The question here is which of 10 crystals that contain lead has a maximum zone-centre phonon frequency without LO shift of 484 cm⁻¹, within 20 cm⁻¹. We calculate the maximum zone-centre phonon frequency without LO shift one candidate at a time with MACE-MPA-0 in MACE.

Each candidate's bulk modulus is already known from earlier calculations, and the table collects them:

```
candidate     structure  bulk modulus (GPa)
CdSnPb2Se4          R3m               47.62
BaPb5            P6/mmm               28.92
GePb        zinc blende               29.77
Sn3Pb2C5             C2               81.17
ZnCdGePbO6           R3              133.80
Ge4SnPb3          P-43m               32.13
ScPb2AsO6        P4/mmm              136.29
Li4Au2SnPb          R3m               51.15
GeSnPb7C7          P3m1               66.53
Sn3Pb4Te7          C2/m               37.35
```

Earlier results for crystals that contain lead show that those with a higher bulk modulus mostly have a higher maximum zone-centre phonon frequency without LO shift, and we use this to guide the choice.

1. Starting with GeSnPb7C7, the maximum zone-centre phonon frequency without LO shift is 450 cm⁻¹.
2. As the result falls short of the target, Sn3Pb2C5, with a higher bulk modulus of 81.17 GPa, is calculated next and gives 473 cm⁻¹.

This is the one, so we stop the search here.